# Adjusting the density of CdF2 (fluorite) by biaxial strain in the (001) plane

We want to find the biaxial strain in the (001) plane at which the density of CdF2 (fluorite) comes to 6.492 g/cm³, to within 0.010 g/cm³, and use PBEsol calculations in the unnamed plane-wave code for this purpose. Runs exist for -3.6, -2.4, -1.2 and 0 % and for no other settings, so the question has to be answered on this grid.

The search begins at 0 %, where the value is 6.402 g/cm³. Our current result is too low. We know from physics that stretching a crystal usually lowers its density. This points to −1.2 % as the next setting, and the calculation gives 6.495 g/cm³. This result is close enough to the target of 6.492 g/cm³, and the search stops after two runs. If we interpolate between the runs, the value 6.492 g/cm³ itself is reached at roughly −1.16 %.